To find which of 14 crystals of space group Pmm2 reaches a density of 8.49 g/cm³ to within 0.40 g/cm³, candidates were calculated in turn using PBE as implemented in VASP.

Each candidate's mean atomic mass, which is known in advance, appears in the following table.

```
candidate    mean atomic mass (u)
AlInSbAs                    84.62
Al3InAs3N                   54.32
Fe2CoNi2Pt3                109.16
MgCuPBr                     49.68
MnFeNi4Pt2                  91.96
GaCu6Bi                     82.50
Fe3CoAg4Pt4                119.86
LaSc6AlN8                   34.23
Al6SbP5                     36.54
Cu6SnSb                     77.72
BaSrTi2O6                   41.67
TaVP2                       73.46
TaRuP2                      85.99
MgZn3Se4                    67.04
```

The choice was guided by earlier results for crystals of space group Pmm2, in which a higher mean atomic mass usually accompanied a higher density.

The search begins with Fe2CoNi2Pt3, which gives 13.82 g/cm³. This is too high, so a crystal with a lower mean atomic mass is taken next: TaVP2, with a mean atomic mass of 73.46 u. It gives 8.28 g/cm³. Its result meets the target of 8.49 g/cm³ within the tolerance, which identifies it as the crystal sought.